# Screening crystals with the rock-salt structure by refractive index

Among 12 crystals with the rock-salt structure, one with a refractive index of 2.135 is sought, within 0.030. The candidates are calculated one by one with r2SCAN in the unnamed code. Previously calculated values of the band gap are shown below. Each row is one candidate.

```
candidate	band gap (eV)
LiCl	7.29
LiI	5.01
CsF	6.14
RbH	3.32
KBr	5.07
AgCl	1.48
CaSe	2.52
SrS	2.92
AlN	5.52
KCl	5.83
RbI	4.45
BaS	2.58
```

Among crystals with the rock-salt structure, a larger band gap usually goes with a lower refractive index. The search uses this to pick the next candidate. Candidate one is KCl. Its calculated refractive index is 1.500. The result is below the target. The next candidate should have a smaller band gap. That is AgCl, at 1.48 eV, which gives 2.127. The search is complete after two runs. This crystal meets the target.